The biaxial strain in the (010) plane at which CuAuSn2 (Imm2) reaches a given density

The target is a density of 10.20 g/cm³ for CuAuSn2 (Imm2), within 0.02 g/cm³. The setting to vary is the biaxial strain in the (010) plane. Each run uses PBEsol in the unnamed plane-wave code. The choice of setting is limited to -1, 0, +1 and +2 %.

First run: 0 %. Result: 10.08 g/cm³. So far the value is too low. Since stretching a crystal usually lowers its density, we move to −1 %. The result is 10.21 g/cm³. This is within the tolerance of the target value. We stop here after two runs.